For BAs (zinc blende), I searched for the biaxial strain in the plane normal to [111] that sets its band gap to 1.31 eV, within 0.01 eV, using r2SCAN in the unnamed plane-wave code. I could only run the calculations at 0, +0.42, +0.83, +1.25, +1.67 and +2.5 %, so the answer has to come from those settings.

At +2.5 %, the result is 1.28 eV. Because I had started at an extreme setting and fallen short, there was only one direction left to go. I moved to +1.25 % and obtained 1.33 eV. By a straight line through the last two points, the target should lie around +1.75 %. At +1.67 %, the nearest setting, the result is 1.31 eV. Since this is within the tolerance, there was no need for another run.